# Finding the strain along [001] under uniaxial stress that gives ScTaSi2O8 (I-4m2) the wanted volume per atom

Let's find which strain along [001] under uniaxial stress brings the volume per atom of ScTaSi2O8 (I-4m2) to 10.684 Å³, within 0.008 Å³. The calculations use PBE in VASP 6.6.1. Runs exist for -2, -1, 0, +1 and +2 %. Those are the only settings we can pick from.

Our first setting is +2 %, and it gives 10.725 Å³.

The current value is too high. It is known that stretching a crystal usually gives it more volume. Following that, the next setting is +1 %, with a result of 10.686 Å³.

So the result falls within the tolerance, and the search is finished after two runs.